**Finding the strain along [0001] under uniaxial stress that gives TaAl5 (R-3c) a chosen volume per atom**

At what strain along [0001] under uniaxial stress does the volume per atom of TaAl5 (R-3c) come to 16.40 Å³, within 0.01 Å³? I answered this with PBE calculations in CP2K. For this part of the report, the only settings that could be modelled were 0, +0.75, +1.5 and +2.25 %.

The first run, at 0 %, gives 16.31 Å³. It is known that stretching a crystal usually gives it more volume. As the result up to this point was too low, this pointed towards +0.75 %, which gave 16.37 Å³. The value moved towards the target without reaching it, so +2.25 % was tried next and gives 16.50 Å³. The results at +0.75 % and +2.25 % are on either side of the target, so +1.5 % was chosen next. This gives 16.44 Å³. The search found no setting within the tolerance. The results for +0.75 % and +1.5 %, which are neighbours, lie on either side of the target of 16.40 Å³. Of these, +0.75 % is closer, with 16.37 Å³. By linear interpolation, the target would be reached at about +1.07 %.